## Choice of thickness of a film with (110) faces for a target ionisation energy of LiF (rock salt)

The ionisation energy of LiF (rock salt) should reach 7.127 eV, within 0.003 eV. The thickness of a film with (110) faces needed for this is found by PBE calculations in CP2K. Before the calculations, each structure was relaxed with r2SCAN. Only the settings 4.3, 7.2, 10.1 and 12.9 Å are accessible to the calculations.

The first run, at 12.9 Å, gives 7.137 eV.

With the value of the first run too high at the extreme setting, the search can proceed in one direction only. It continues with 10.1 Å, giving 7.129 eV.

With the target of 7.127 eV met within tolerance, no further run is needed. The search took two runs.